Our task is to find the thickness of a film with (11-20) faces at which PtAs2 (CdI2 type) has a density of states near the Fermi level of 0.43 states/eV per atom, within 0.01 states/eV per atom. We shall do this by running PBE calculations in VASP 6.6.1. Runs are possible at 3.6, 5.4, 7.2 and 9 Å, and at no other settings in between or beyond these.

At 7.2 Å, the first run comes out at 0.54 states/eV per atom. That is too high, and a single run cannot tell us which way to go, so we make a second run at 5.4 Å. It gives 0.50 states/eV per atom. That step was in the right direction but fell short, so we continue to 3.6 Å, which gives 0.43 states/eV per atom. This is within the tolerance, so the search ends here.